## Which of the crystals of space group R3m that contain nitrogen has the wanted bulk modulus

Our goal is a crystal with a bulk modulus of 185.71 GPa, allowing 7.00 GPa either way. There are 12 crystals of space group R3m that contain nitrogen to choose from, and each calculation, done with PET-OMAD-S in UPET 0.3.1, covers one of them.

Earlier calculations give the formation energy for each candidate, as listed here.

```
candidate    formation energy (eV/atom)
CaTiPN                           −1.235
Ti2NbN2                          −1.533
Zr2Hf2Ti3N7                      −1.927
Sc2AlIn2N5                       −0.979
Ga5AsP2N2                        −0.203
ZnSiN2                           −0.631
Zr2HfNb2N5                       −1.652
Zr3HfC3N                         −1.254
GaInAsN                           0.159
Ti3Ta2Nb2N7                      −1.499
Zr2Ti2CN3                        −1.687
In2PN                             0.063
```

For crystals of space group R3m that contain nitrogen, earlier results show the formation energy and the bulk modulus mostly moving in opposite directions, so a higher formation energy suggests a lower bulk modulus. That guides our choice.

We start with Ti2NbN2, which gives 218.88 GPa. Too high a result points to a higher formation energy, and Zr3HfC3N, at −1.254 eV/atom, is calculated next, yielding 226.32 GPa. The value for Zr3HfC3N went the wrong way. This shows that the formation energy is only a rough guide. Since the result exceeds the target, the next candidate has a higher formation energy. This is ZnSiN2 (−0.631 eV/atom), which gives 181.56 GPa. This crystal meets the target, and we have found it after three runs.